**Selecting from crystals that contain cadmium by elastic constant C11**

The task is to find, among 11 crystals that contain cadmium, a crystal with an elastic constant C11 of 63 GPa, within 3 GPa. Each candidate is calculated in turn with PBE in Quantum ESPRESSO.

The table below lists the mean nearest-neighbour distance for every candidate, taken from earlier calculations.

| candidate | mean nearest-neighbour distance (Å) |
|---|---|
| CdTe (wurtzite) | 2.8687 |
| Mg2ZnCdS4 (I-42m) | 2.4171 |
| CdS (wurtzite) | 2.5693 |
| MgGa4CdO8 (F-43m) | 2.0307 |
| Al6Cd4SO12 (I-43m) | 1.8890 |
| CdSe (wurtzite) | 2.6855 |
| Sr3CdF8 (Pm-3m) | 2.4580 |
| ZnCd2TeSe2 (P3m1) | 2.6153 |
| Cd2TeSe (P3m1) | 2.7344 |
| ZnBeCdS3 (P3m1) | 2.2631 |
| Cd3Pd (Cu3Au type) | 3.0048 |

For crystals that contain cadmium, earlier results suggest a simple guide: a larger mean nearest-neighbour distance usually comes with a lower elastic constant C11. We start with Sr3CdF8, whose elastic constant C11 comes out as 125 GPa. We need to come down, so we try a larger mean nearest-neighbour distance: CdTe at 2.8687 Å, which gives 54 GPa. A straight line through the last two results puts the target at a mean nearest-neighbour distance of about 2.8166 Å. Of the crystals left, Cd2TeSe comes nearest, at 2.7344 Å, and gives 58 GPa. Drawing a straight line through the two latest results suggests a mean nearest-neighbour distance of about 2.5665 Å. The closest remaining candidate is CdS (2.5693 Å), which gives 77 GPa. Linear estimate from the last two results: a mean nearest-neighbour distance of about 2.6910 Å. The nearest remaining candidate is CdSe, with 2.6855 Å, and it gives 65 GPa. This crystal is the one we were looking for, and the search stops here.